**Search for the share of Sn replaced by As that gives Si2Sn (C2/m) a target lattice parameter a**

The question is at which share of Sn replaced by As the lattice parameter a of Si2Sn (C2/m) reaches 17.57 Å, within 0.02 Å. Calculations with r2SCAN in the unnamed plane-wave code answer it. Runs are possible only at the following settings: 0, 8.33, 12.5 and 25 %.

Run 1: 12.5 %. Result: 17.53 Å.

This is below the target. A second point is needed to see the trend. It is taken at 25 % and gives 17.38 Å.

A straight line through the last two runs reaches the target at about 9.2 %. The nearest available setting is 8.33 %. It gives 17.58 Å.

The condition is fulfilled. No further runs are needed.